Among 11 crystals that contain indium, one with a Debye temperature of 167.64 K, within 10.00 K, was sought. Each candidate was calculated in turn with PET-OMat-S in UPET. For each candidate, the mean nearest-neighbour distance from earlier calculations is given here.

```
candidate           mean nearest-neighbour distance (Å)
InCo (CsCl type)                                 2.7060
Al2Ga3InN6 (Cm)                                  1.9392
AlInAg2Se4 (P2_1)                                2.4902
MnInNiCu (P4/nmm)                                2.6280
InTe (NiAs type)                                 3.1613
AlGaInSb3 (P6_3mc)                               2.7278
Ga2InBAs4 (P3m1)                                 2.3679
Ga3In2Sb3As2 (Cm)                                2.6292
Al3GaInP5 (R3m)                                  2.3955
AlIn7Sb2As6 (Pm)                                 2.6539
In2SbAs (Pmn2_1)                                 2.7255
```

The choice of the next candidate was guided by earlier results for crystals that contain indium: in these, a larger mean nearest-neighbour distance was mostly found together with a lower Debye temperature.

The first calculation, for AlGaInSb3, gave a Debye temperature of 224.97 K. Being too high, this pointed to a crystal with a larger mean nearest-neighbour distance. The choice was InTe, with 3.1613 Å, and it gave 171.65 K. The search ended here, since this crystal was the one being looked for.